One candidate at a time, the band gap of 8 crystals that contain silicon is calculated with LDA in Quantum ESPRESSO 7.5 until one comes to 5.446 eV within 0.200 eV. Each structure had first been relaxed with PBE.

The mean atomic mass of each candidate is already known and is listed below.

| candidate | structure | mean atomic mass (u) |
|---|---|---|
| ZrTiSi2O8 | P3 | 26.9 |
| Ta5Si3 | I4/mcm | 123.6 |
| Si2GeSn3N8 | Pm | 42.6 |
| Si2CO6 | C222 | 18.2 |
| MoSiGe | I4mm | 65.6 |
| Ni3Pt3Si2 | Pmmm | 102.2 |
| SiO2 | P3_221 | 20.0 |
| Si5Ge3C4 | P3m1 | 33.9 |

In crystals that contain silicon, as earlier results show, a smaller band gap mostly accompanies a higher mean atomic mass. The search uses this as a guide.

The first candidate is Si2GeSn3N8, with a band gap of 0.981 eV.

Below target. Next is Si2CO6, whose mean atomic mass is lower, at 18.2 u. It returns 5.676 eV.

Drawing a straight line through the last two points gives a mean atomic mass of roughly 19.4 u. Nearest among the rest is SiO2 (20.0 u), yielding 5.460 eV.

The search ends with this crystal, which meets the target after three runs.